A target volume per atom of 15.598 Å³, with a tolerance of 0.007 Å³, is set for Al5CuAg4 (P-6m2). The required strain along [0001] under uniaxial stress is located by calculations with PBEsol in GPAW 26.7.0. Runs are possible only at the following settings: -2.25, -1.5, -0.75 and 0 %.

The first run, at 0 %, gives 15.691 Å³. Because stretching a crystal usually gives it more volume, and the value so far is too high, the search was moved to -1.5 %. A value of 15.595 Å³ was found. This lies within the tolerance of the target, and the search is stopped here. Interpolated between the calculated points, the setting for exactly 15.598 Å³ is about -1.453 %.